To find the shear strain between [110] and [001] that brings the static permittivity of BaZrO3 (cubic perovskite) to 53.4 (within 0.3), I ran a series of r2SCAN+D3(BJ)-ATM calculations with the unnamed plane-wave code. The settings available are 0, +1.5, +3 and +4.5 %. No other values can be run.

At 0 % the result is 51.6.
Since the opening run sat at an extreme of the available settings and fell short, there is only one direction left to go. The next choice is therefore +3 %, which gives 52.6.
A linear estimate from the last two runs says about +5.4 %. So the next run is at +4.5 %, the nearest available, giving 53.9.
This is a case where the available settings are simply too coarse. The results for the neighbours +3 % and +4.5 % bracket 53.4, but neither is within tolerance. The nearest is +4.5 %, at 53.9. A straight-line interpolation between the two suggests about +3.9 %.